## Determination of the pressure at which W2MoSi6 (C222) attains a prescribed mean nearest-neighbour distance

For W2MoSi6 (C222), the pressure is sought at which the mean nearest-neighbour distance amounts to 2.545 Å, with a tolerance of 0.002 Å. Calculations with PBEsol in GPAW serve to find it. The settings open to calculation are restricted to 0, 4, 8, 12 and 16 GPa.

A first calculation is made at 0 GPa, giving 2.557 Å. Because the current result is too high and pressure usually brings the atoms closer together, the search proceeds to 4 GPa. The value found there is 2.544 Å. The tolerance is thereby met, and no further runs are needed.